### Step by step: reaching a chosen density in SiGeO4 (C2) by changing the biaxial strain in the (001) plane

Here we search for the biaxial strain in the (001) plane that gives SiGeO4 (C2) a density of 2.76 g/cm³, with a tolerance of 0.01 g/cm³, by running PET-OMat-S calculations in UPET. Runs are available at -0.75, 0, +0.75 and +1.5 % and at no other settings.

We start at 0 % and get 2.80 g/cm³. The result is too high, and stretching a crystal usually lowers its density. Following that, we choose +1.5 % for the next run and obtain 2.73 g/cm³.

A linear estimate from the last two runs points to about +0.86 %. The nearest setting available is +0.75 %, and there the result is 2.76 g/cm³. This result is close enough to the target, so the search stops after three runs.